### Search among crystals that contain tin for a given mean nearest-neighbour distance

Using WC in Quantum ESPRESSO 7.5, candidates from 13 crystals that contain tin are calculated one after another to find a mean nearest-neighbour distance of 2.9151 Å, within 0.0300 Å.

Already known for all candidates, the mean atomic mass is listed below.

| candidate | mean atomic mass (u) |
|---|---|
| ZrRh2Sn (Heusler) | 103.94 |
| Tl2SnCl6 (Fm-3m) | 82.24 |
| LiMgPtSn (F-43m) | 86.26 |
| Ca3SnO (Pm-3m) | 50.99 |
| AuSn2 (fluorite) | 144.80 |
| SnP (rock salt) | 74.84 |
| GeSnS4 (I-4) | 53.26 |
| GeSn (P-6m2) | 95.67 |
| LiMgAgSn (F-43m) | 64.46 |
| HfSnO4 (P4/mmm) | 60.20 |
| LiMgAuSn (F-43m) | 86.73 |
| SnAs (rock salt) | 96.82 |
| ZrCo2Sn (Heusler) | 81.95 |

Earlier results for crystals that contain tin show that those with a higher mean atomic mass mostly have a larger mean nearest-neighbour distance, and this guides the choice.

Starting with GeSnS4, the calculation gives 2.2596 Å. Since the result is below the target, the next candidate has a higher mean atomic mass. The choice is AuSn2 (144.80 u), which gives 2.9001 Å. Its value matches the target of 2.9151 Å within the tolerance, so the search ends here.